At which biaxial strain in the (0001) plane does the mean nearest-neighbour distance of BaSr2MgGe2O8 (P-3m1) come to 1.947 Å, within 0.001 Å? I answered this with SevenNet-l3i5 calculations in SevenNet. The available settings are -4.5, -3, -1.5 and 0 %. No runs are possible between or beyond these values.

The search began at 0 %, with a result of 1.952 Å.

The value so far is too high. Since stretching a crystal usually moves its atoms apart, I moved to -3 %, which gave 1.946 Å.

Since this lies within the tolerance, no further runs were needed. The search took two runs in total.